Tuning the mean nearest-neighbour distance of Zn2SeS (P-4m2) by varying the biaxial strain in the (001) plane

This section finds the biaxial strain in the (001) plane that gives Zn2SeS (P-4m2) a mean nearest-neighbour distance of 2.3723 Å, within 0.0010 Å. All runs used PBE+D3(BJ) as implemented in GPAW 26.7.0. Only -1, 0, +1 and +2 % are available as settings for the runs.

We started at 0 %. This gives 2.3661 Å. It is known that stretching a crystal usually moves its atoms apart. The result so far was too low, so the next setting was +1 %. This gave 2.3726 Å.

The search stops here, since the result matches 2.3723 Å within the tolerance. From interpolation between the runs, we estimate that 2.3723 Å is met exactly at about +0.95 %.